Identifying a crystal with a prescribed Debye temperature among elemental crystals

The goal was to identify which of 9 elemental crystals has a Debye temperature of 2278.5 K to within 20.0 K. For this purpose, the Debye temperature was calculated with LDA in CP2K, one candidate after another.

For each candidate, the mean nearest-neighbour distance obtained in earlier calculations is given in the table below.

```
candidate,structure,mean nearest-neighbour distance (Å)
Co,fcc,2.4334
Ti,fcc,2.8351
As,Pm-3m,2.6746
C,diamond,1.5303
Cu,fcc,2.5049
Sn,diamond,2.7771
Te,P3_221,2.9286
Si,C2/m,2.3173
Mn,fcc,2.4248
```

Earlier results for elemental crystals link a larger mean nearest-neighbour distance to a lower Debye temperature in most cases, and this tendency served as a guide in choosing among them.

The search started with Si, whose Debye temperature comes out as 599.4 K. This is below the target, so we turned to a crystal with a smaller mean nearest-neighbour distance, namely C (1.5303 Å), which gives 2268.2 K. This candidate is accordingly the crystal in question, which brought the search to an end.